The question is which pressure gives HgCdSe2 (P-4m2) a volume per atom of 26.48 Å³, with a tolerance of 0.08 Å³. LDA calculations in VASP settle it. Runs are restricted to 0, 1, 2, 3 and 4 GPa, and the search is confined to these settings.

First, 0 GPa: the run gives 27.76 Å³. It is known that pressure lowers the volume per atom. Because the current value is too high, the next run used 1 GPa and obtained 27.30 Å³.

A linear estimate puts the target at roughly 2.8 GPa, so the next run is at 3 GPa, the closest setting. It gives 26.50 Å³. That result is within the tolerance, and the search stops after three runs.